## Crystals of two elements: selection by maximum zone-centre phonon frequency without LO shift

Task: find which of 12 crystals of two elements has a maximum zone-centre phonon frequency without LO shift of 639.45 cm⁻¹, within 20.00 cm⁻¹. The maximum zone-centre phonon frequency without LO shift is calculated for one candidate at a time with vdW-DF-C09 in SIESTA.

Starting point: mean nearest-neighbour distance per candidate, from earlier calculations.

```
candidate             mean nearest-neighbour distance (Å)
CdCl2 (R-3m)                                        2.642
InAs (zinc blende)                                  2.652
MgCl2 (Pnnm)                                        2.499
AlN (zinc blende)                                   1.904
AlAs (zinc blende)                                  2.472
AlP (wurtzite)                                      2.382
Cu2O (Pn-3m)                                        1.838
GaAs (zinc blende)                                  2.472
TaSe2 (P6_3/mmc)                                    2.609
SiGe (NiAs type)                                    2.636
Mg2Si (antifluorite)                                2.758
RhW (WC type)                                       2.727
```

The choice of candidates follows a trend seen earlier for crystals of two elements. Where the mean nearest-neighbour distance is larger, the maximum zone-centre phonon frequency without LO shift is mostly lower.

The search begins with RhW, for which the result is 188.77 cm⁻¹.

Below target. The next candidate, AlN, has a smaller mean nearest-neighbour distance of 1.904 Å and returns 650.54 cm⁻¹.

The search ends here with this crystal. Total: two runs.